The question here is at which strain along [001] under uniaxial stress the band gap of NaLiCu2Se2 (P4mm) reaches 0.403 eV, within 0.005 eV. We answer it with PW91 calculations in FLEUR MaX-R8.1. Before these calculations, all structures had been relaxed with PBEsol. Runs can be done at -3, -1.5, 0, +1.5 and +3 %, but not at any setting in between or beyond.

At 0 %, the first result is 0.369 eV. That is too low, and one run does not show which way to go, so a second run is made at +3 %. It gives 0.328 eV. Drawing a straight line through the last two points puts the target near -2.5 %, so we run at -3 %, the closest setting available, and get 0.414 eV. The target lies between the results at -3 % and 0 %, so the next run is at -1.5 %, between the two. It gives 0.389 eV. We stop here without a hit. The results for -3 % and -1.5 % bracket 0.403 eV, and no setting lies between these two. Neither is within the tolerance. The closer one is -3 %, giving 0.414 eV, and a straight-line estimate puts the target at about -2.3 %.